The aim is to find, among 10 films with (010) faces that contain oxygen, one with an electron affinity of 5.31 eV within 0.20 eV. Candidates are calculated one after the other with HSE06@PBE in GPAW 26.7.0. All calculations start from structures relaxed with r2SCAN. Values of the band gap for all candidates were available from earlier calculations and are collected below.

```
candidate,crystal structure,film,band gap (eV)
Ta2O5(010),Pmmn,19.5 Å,2.9
ZrHfO4(010),Pc,15.7 Å,5.7
HfGeO4(010),Cmmm,9.9 Å,2.7
Y2Si2O7(010),P2_1/c,10.8 Å,5.8
KClO3(010),P2_1/m,16.8 Å,6.9
SnSiO4(010),Cmmm,6.4 Å,3.5
NaHO(010),P2_1/m,15.2 Å,4.1
LaLuO3(010),P2_1/m,5.6 Å,3.9
LaTaO4(010),P2/c,5.7 Å,6.4
Zn2SnO4(010),Pbam,9.7 Å,3.3
```

Earlier results for films with (010) faces that contain oxygen show that those with a larger band gap mostly have a smaller electron affinity. This trend guides the choice of candidates.

The search begins with Zn2SnO4(010). Its electron affinity is 4.33 eV. Being below the target, this calls for a smaller band gap. HfGeO4(010), at 2.7 eV, gives 5.49 eV. This result lies within the tolerance, so this crystal is the one looked for.